ZrTiSe4 (P2/m): which biaxial strain in the (001) plane gives a mean nearest-neighbour distance of 2.622 Å, to within 0.001 Å? Calculations with rVV10 in the unnamed code should answer this. The available settings are -3, -2, -1 and 0 %. No runs are possible between or beyond them.

At 0 % the result is 2.627 Å. As the value is too high and stretching a crystal usually moves its atoms apart, the search moves to -2 %. This gives 2.617 Å. The last two runs, joined by a straight line, meet the target at roughly -1.0 %. Using -1 %, the nearest available, gives 2.622 Å. This is close enough to 2.622 Å, so the search ends here, after three runs.